Search over the thickness of a hydrogen-capped film with (001) faces for Si (diamond), target ionisation energy 5.4 eV, tolerance 0.1 eV. Method PBE, program Quantum ESPRESSO 7.5. Structures: relaxed with PBEsol before these calculations. The calculations can be done at 5.4, 8.2, 10.9 and 13.6 Å and at no other settings.

First run at 8.2 Å: 5.2 eV. Too low. One run does not show which way to go, so a second run at 10.9 Å: 5.0 eV. Wrong direction. Run at 5.4 Å, on the other side, gives 5.4 eV. That meets the target: at 5.4 Å, 5.4 eV, after three runs.

The table gives every run in order of execution.

```
thickness (Å)  ionisation energy (eV)
8.2                               5.2
10.9                              5.0
5.4                               5.4
```